How the pressure sets the density of Co3NiSi8 (Pm-3m)

For Co3NiSi8 (Pm-3m), we look for the pressure that brings the density to 5.46 g/cm³, allowing a tolerance of 0.02 g/cm³. Each run is a PBEsol calculation in Quantum ESPRESSO. Calculations can be run only at the settings 0, 4, 8, 12 and 16 GPa.

Our starting point is 4 GPa. There the result is 5.18 g/cm³. The result is too low. Physics helps with the next choice here: pressure raises the density. Following this, we move to 8 GPa, which gives 5.27 g/cm³. Fitting a straight line to the last two points, we expect the target at roughly 16.4 GPa. The closest available choice, 16 GPa, yields 5.45 g/cm³. This value is close enough to the target, so the search is finished.